## Strain along [110] under uniaxial stress required for a target mean nearest-neighbour distance of In5As4P (I-4m2)

The strain along [110] under uniaxial stress is sought at which In5As4P (I-4m2) has a mean nearest-neighbour distance of 2.609 Å within 0.001 Å. Each run is a PBEsol calculation in Quantum ESPRESSO 7.5. Calculations are available only at -1.5, 0, +1.5 and +3 %.

At 0 %, the first result is 2.612 Å. With the value too high and given that stretching a crystal usually moves its atoms apart, the next run uses -1.5 %. It gives 2.609 Å. The target 2.609 Å is met within the tolerance, which ends the search after two runs.